We look for the biaxial strain in the (001) plane at which TiW (Cmmm) has a volume per atom of 15.500 Å³, within 0.030 Å³. The runs use PBEsol in VASP. The calculations are restricted to the settings -2, -1, 0, +1 and +2 %.

First run: 0 %, result 15.632 Å³. The current result is too high. It is known that stretching a crystal usually gives it more volume. The search therefore moves to −1 %, which yields 15.504 Å³. This meets the target 15.500 Å³ within the tolerance. The search ends, having taken two runs.